Which of 9 crystals of space group Fm-3m that contain chlorine has a minimum direct gap of 4.101 eV, within 0.200 eV? Candidates are calculated one by one, using LDA in VASP. The following table gives the known mean atomic mass for every candidate.

```
candidate  mean atomic mass (u)
Tl2TeCl6                  83.23
Cs2TeCl6                  67.35
Rb2TeCl6                  56.80
K2SnCl6                   45.51
Rb2SnCl6                  55.82
Cs2SnCl6                  66.36
Li6CdCl8                  29.18
Li6MgCl8                  23.30
CaLi6Cl8                  24.35
```

Among crystals of space group Fm-3m that contain chlorine, a higher mean atomic mass has generally gone with a smaller minimum direct gap in earlier results, and the search is steered accordingly.

Li6MgCl8 was calculated first and gives 6.086 eV. Since the value is too high, the search moves to a higher mean atomic mass and takes K2SnCl6 (45.51 u), which yields 2.064 eV. From the last two results, a linear estimate puts the target at a mean atomic mass of roughly 34.26 u. Among those left, Li6CdCl8 is nearest with 29.18 u. It yielded 4.004 eV. This is the crystal sought, and the search ends after three runs.